A search was made for the biaxial strain in the (0001) plane at which the band gap of ZnGeO3 (R-3) equals 3.0 eV to within 0.1 eV, using r2SCAN+SOC as implemented in the unnamed plane-wave code. The atomic positions and cell shapes had been optimized beforehand with r2SCAN. Only the settings -2.4, -1.2, 0, +1.2 and +2.4 % can be examined, as the runs are restricted to these values.

The first calculation, at 0 %, gives 3.2 eV.

The result lies above the target. To find out which way to go, a further run at -1.2 % was performed, which gives 3.4 eV.

Drawing a straight line through the last two points suggests a setting of about +1.2 %. The calculation at +1.2 %, the nearest possible value, gives 3.0 eV.

This lies within the tolerance, and the search ended there.

The runs described above are listed in the following table in the order in which they were carried out.

<table>
<tr><th>strain (%)</th><th>band gap (eV)</th></tr>
<tr><td>0</td><td>3.2</td></tr>
<tr><td>-1.2</td><td>3.4</td></tr>
<tr><td>1.2</td><td>3.0</td></tr>
</table>